### A step-by-step search among films with (11-20) faces for a target electron affinity

We have 13 films with (11-20) faces. We want one with an electron affinity of 4.603 eV, give or take 0.100 eV. Each candidate is calculated separately with SCAN in VASP 6.6.1. Keep in mind how the structures were prepared. They were relaxed earlier with r2SCAN.

Before we start, let us look at what is known. Earlier calculations provide the band gap of each candidate. The table lists them.

```
candidate,crystal structure,film,band gap (eV)
B3AsP2(11-20),P3m1,9.8 Å,0.70
Cd2HgS3(11-20),P3m1,8.3 Å,1.58
ZnHgTeSe(11-20),P3m1,12.9 Å,0.83
Al2O3(11-20),R3m,4.5 Å,3.53
LaLuO3(11-20),P3m1,7.5 Å,3.23
Cd2HgTeS2(11-20),P3m1,6.4 Å,1.48
Al4GaAsP4(11-20),R3m,3.9 Å,2.47
In2AsP(11-20),R3m,4.2 Å,1.91
NaBeAs(11-20),P6_3/mmc,5.7 Å,1.59
Zn2TeS(11-20),R3m,8.1 Å,2.23
Na2PtC2(11-20),P-3m1,9.1 Å,0.26
KYS2(11-20),R-3m,4.1 Å,3.53
KSn2AsBr2(11-20),P-6m2,8.3 Å,0.77
```

Earlier results for films with (11-20) faces show a trend. Those with a larger band gap mostly have a smaller electron affinity. We use this to guide our choice.

First we calculate Cd2HgTeS2(11-20). The result is 4.295 eV. The value lies below the target. The next candidate should have a smaller band gap. ZnHgTeSe(11-20) has 0.83 eV, and it gives 4.654 eV. So this crystal matches the target of 4.603 eV. We can stop the search now.